# Search for the biaxial strain in the (0001) plane that yields a specified strain normal to the plane in GaAlN2 (R3m)

The biaxial strain in the (0001) plane at which the strain normal to the plane of GaAlN2 (R3m) reaches 0.332 %, within 0.070 %, is determined from calculations with PBEsol in VASP. Only the settings -1.6, -0.8, +0.8 and +1.6 % could be sampled in the runs.

The initial run is performed at +0.8 % and gives -0.323 %.

It is known that a crystal that is stretched in a plane usually gets thinner across it. With the value so far too low, -0.8 % was therefore calculated next, giving 0.332 %.

The result therefore agrees with the target of 0.332 % within the tolerance, so no further runs were made. In total, two runs were required.